Among 9 crystals of space group R3 that contain silicon, I searched for one with a density of states near the Fermi level of 0.76 states/eV per atom, within 0.01 states/eV per atom. The calculations used PBEsol in GPAW, one candidate per run. The geometries come from an earlier relaxation with PBE. That is not the method behind the values here. For all candidates, the mean atomic mass is known beforehand:

```
candidate   mean atomic mass (u)
Co3PtSi3Ge                  66.1
Pd4SiSn3                   101.2
Pd4Si3Ge                    72.8
Co3NiSi4                    43.5
Co3PdSi4                    49.4
FeCu3Si4                    44.9
Ga3Pd4Si                    82.9
Co3PtSi4                    60.5
Mn3FeSi4                    41.6
```

The choice was guided by earlier results for crystals of space group R3 that contain silicon. In those, a higher mean atomic mass mostly came with a lower density of states near the Fermi level.

I started with Ga3Pd4Si, which gives 0.21 states/eV per atom.

This falls short. Co3NiSi4 has a lower mean atomic mass, 43.5 u, so I tried it next. It gives 0.40 states/eV per atom.

Too low, so I picked Mn3FeSi4, whose mean atomic mass is lower at 41.6 u. Its result is 0.76 states/eV per atom.

That settles it, after three runs in total.